The question here is at which strain along [0001] under uniaxial stress the band gap of Ga3AlN4 (P3m1) reaches 2.211 eV, within 0.010 eV. We answer it with PBEsol calculations in ABINIT 10.8.3. Only a fixed set of settings is available for runs, namely -1.6, -0.8, 0, +0.8 and +1.6 %.

Starting at 0 %, we get 2.284 eV. The value is too high, but one run does not show the direction. We try +1.6 % next and get 2.138 eV. Drawing a straight line through the last two results puts the target near +0.80 %. We run the closest setting, +0.8 %, and get 2.213 eV. The target of 2.211 eV is met within the tolerance, and the search ends here.